This memo describes a search for the pressure at which AlIr (CsCl type) has a volume per atom of 13.699 Å³, within 0.020 Å³. Each run is a calculation with optB88-vdW in SIESTA 5.4.2. Only the settings 0, 2, 4 and 8 GPa can be used for the calculations.

The search begins at 2 GPa. The result is 13.804 Å³. The value so far is too high. Since pressure lowers the volume per atom, the next run moves to 8 GPa, which gives 13.482 Å³. Drawing a straight line through the last two results gives about 4.0 GPa for the target. The closest setting that can be run is 4 GPa. It gives 13.696 Å³. The value falls within the tolerance of the target, which completes the search in three runs.